We look for the share of Se replaced by Te that brings the mean nearest-neighbour distance of PbSe (single layer) to 2.7764 Å, to within 0.0100 Å, calculating with PBEsol in GPAW. The settings available for the runs were 0, 25, 50, 75 and 100 %, and no others.

Starting with 50 %, we get 2.8857 Å.

This is too high, but a single point does not show the direction, so we make a second run at 100 %. The result is 2.9814 Å.

The last step went the wrong way, so we go to the other side, to 25 %. It gives 2.8291 Å.

The step helped but fell short, so we push on to 0 %. The result is 2.7721 Å.

With this result inside the tolerance, we can stop the search.